Which of these 10 crystals that contain zirconium has a density of states near the Fermi level of 0.52 states/eV per atom, within 0.01 states/eV per atom? We calculate the density of states near the Fermi level one candidate at a time, using r2SCAN in GPAW.

Earlier runs already give the mean nearest-neighbour distance for all candidates. See the table.

\begin{tabular}{lr}
\hline
candidate & mean nearest-neighbour distance (Å) \\
\hline
Zr3TaGe2C2 (Cmm2) & 2.202 \\
Zr2CN (R-3m) & 2.319 \\
ZrHfTaSi (Pm) & 2.688 \\
Zr3C2 (P6\_3/mmc) & 2.271 \\
ZrCo2Si2 (I4/mmm) & 2.363 \\
ZrHfTiN3 (P3m1) & 2.217 \\
ZrC (rock salt) & 2.354 \\
ZrMoSiGe (Pmmm) & 2.668 \\
ZrNiRuSi2 (I-4m2) & 2.445 \\
Zr3Ti2N5 (C2/m) & 2.173 \\
\hline
\end{tabular}

Guide for the choice: among crystals that contain zirconium, a larger mean nearest-neighbour distance has mostly come with a higher density of states near the Fermi level in earlier results. First candidate: Zr3TaGe2C2. Its density of states near the Fermi level is 0.44 states/eV per atom. Too low. Next is a crystal with a larger mean nearest-neighbour distance: Zr3C2, at 2.271 Å. It gives 0.24 states/eV per atom. For Zr3C2 the result moved away from the target. The mean nearest-neighbour distance is a rough guide only. We continue. To bring the result up, a candidate with a larger mean nearest-neighbour distance is needed. The next calculation is for ZrNiRuSi2, with a mean nearest-neighbour distance of 2.445 Å, and gives 0.44 states/eV per atom. Too low, so we look for a larger mean nearest-neighbour distance. ZrMoSiGe has 2.668 Å. It gives 0.52 states/eV per atom. The target was 0.52 states/eV per atom. This crystal meets it, so the search stops.